# Tuning the volume per atom of CaGa4O7 (C2/c) by adjusting the share of Ga replaced by Al

Which share of Ga replaced by Al gives CaGa4O7 (C2/c) a volume per atom of 12.89 Å³, within 0.09 Å³? To find out, we ran MACE-MPA-0+D3(BJ) calculations in MACE at several settings. The available settings for this search are 0, 25, 50, 87.5 and 100 %, so the answer has to be taken from these alone.

Starting at 0 %, we obtain 13.76 Å³. With the first run at the extreme setting and its value too high, there is no room to move outward. The search proceeds with 25 % and obtains 13.45 Å³. A straight line through the last two runs reaches the target at about 70 %. The nearest available setting is 87.5 %, which gives 12.70 Å³. Since the results at 25 % and 87.5 % bracket the target, we try 50 %, which lies in between, and obtain 13.14 Å³. Between 50 % and 87.5 % the result passes the target of 12.89 Å³, but neither of these neighbouring settings lands within the tolerance. The best available result is 12.70 Å³, from 87.5 %. Linear interpolation places the target at roughly 71 %.